## Setting the density of BaHfGa2O6 (I-42m) by varying the pressure

At which pressure does the density of BaHfGa2O6 (I-42m) come to 8.008 g/cm³, within 0.010 g/cm³? This is determined with PBEsol in VASP. Calculations are available for 0, 1.5, 3, 4.5 and 6 GPa only.

The search is started at 6 GPa, which gives 8.250 g/cm³. The result is too high, and pressure raises the density. The next setting is therefore 4.5 GPa, for which 8.185 g/cm³ is obtained. A linear estimate from the last two runs places the target at about 0.4 GPa, so the nearest available setting, 0 GPa, is used. It gives 7.973 g/cm³. The results at 0 GPa and 4.5 GPa enclose the target. A run at 3 GPa, between these settings, gives 8.117 g/cm³. As the target falls between the values obtained at 0 GPa and 3 GPa, 1.5 GPa is chosen next, lying between them. The result is 8.047 g/cm³. The search ends without a match. Between the adjacent settings 0 GPa and 1.5 GPa the target of 8.008 g/cm³ is crossed, but both results are outside the tolerance. The nearest is 0 GPa with 7.973 g/cm³, and interpolation suggests about 0.7 GPa.

The complete sequence of runs is given in the table below.

| pressure (GPa) | density (g/cm³) |
|---|---|
| 6 | 8.250 |
| 4.5 | 8.185 |
| 0 | 7.973 |
| 3 | 8.117 |
| 1.5 | 8.047 |